**Matching a required band gap within a set of crystals that contain gallium**

A band gap of 1.53 eV, with a tolerance of 0.10 eV, is to be found among 11 crystals that contain gallium. Each candidate is calculated separately with AM05 in Quantum ESPRESSO. Prior to these calculations, the geometries were relaxed using another method, PBEsol. The mean atomic mass is already known for every candidate and is listed below.

```
candidate           mean atomic mass (u)
YAlGaN3 (Cm)                        37.9
GaP (WC type)                       50.3
Cs2GaAgCl6 (Fm-3m)                  65.6
GaAlSb2 (R3m)                       85.1
ZnGa2O4 (spinel)                    38.4
Sc2GaN3 (Immm)                      33.6
YAl2GaO6 (R32)                      30.9
Y2GaInN4 (P2/m)                     52.3
Al2GaInN4 (P4/mmm)                  36.8
Ga3As2P (Imm2)                      65.0
Ga3InAs4 (Cm)                       78.0
```

For crystals that contain gallium, earlier results show that a higher mean atomic mass mostly goes with a smaller band gap. This was used to guide the choice.

1. A first calculation for Ga3As2P yields 0.87 eV.
2. As the result is below the target, Y2GaInN4 was chosen next for its lower mean atomic mass (52.3 u). This gives 1.56 eV.

The search therefore stops here, since this is the crystal that was sought.